# Finding a crystal with the wanted shear modulus among crystals that contain zirconium

Using PET-OMAD-S in UPET 0.3.1, we go through 12 crystals that contain zirconium one by one, looking for a shear modulus of 83.2 GPa within 4.0 GPa.

The table below lists the formation energy for each candidate, taken from earlier calculations.

| candidate | formation energy (eV/atom) |
|---|---|
| Zr2TaC3 (I4/mmm) | −0.8923 |
| Zr2PdPtSi4 (Pm) | −0.7736 |
| ZrHf4N5 (I4/m) | −1.9475 |
| ZrNbC2 (P4/mmm) | −0.8085 |
| ZrHf2TiN4 (Cmmm) | −1.9365 |
| Zr2Ti2SiGe (Amm2) | −0.7393 |
| Zr2Al3Ga3 (I-4m2) | −0.5261 |
| Zr2WMoSi4Ge4 (Pmc2_1) | −0.3452 |
| Zr3Ru2WSi3 (Amm2) | −0.8712 |
| Zr2SiGe3N8 (Cm) | −0.6273 |
| Zr3HfCN3 (Pm-3m) | −1.7414 |
| ZrMoN2 (R-3m) | −1.1316 |

Earlier results for crystals that contain zirconium show that those with a higher formation energy mostly have a lower shear modulus, which helps choose where to look next.

1. First up is ZrHf2TiN4, with a shear modulus of 144.4 GPa.
2. The result is too high, so the next formation energy should be higher. ZrMoN2 has −1.1316 eV/atom. It gives 83.4 GPa.

That meets the target: ZrMoN2 gives 83.4 GPa, close enough to 83.2 GPa. This took two runs.